Which biaxial strain in the (0001) plane gives the target band gap in Na3LiS4 (P3m1)

Runs in GPAW with PBEsol are used to find the biaxial strain in the (0001) plane at which the band gap of Na3LiS4 (P3m1) comes to 1.02 eV, to within 0.01 eV. Runs are possible only at -2, -1, 0, +1 and +2 %.

A first run is made at 0 %. It gives 1.14 eV.

The value is above the target. With only one run the direction is unclear, so -2 % is tried next, giving 1.02 eV.

This is close enough, and the search ends.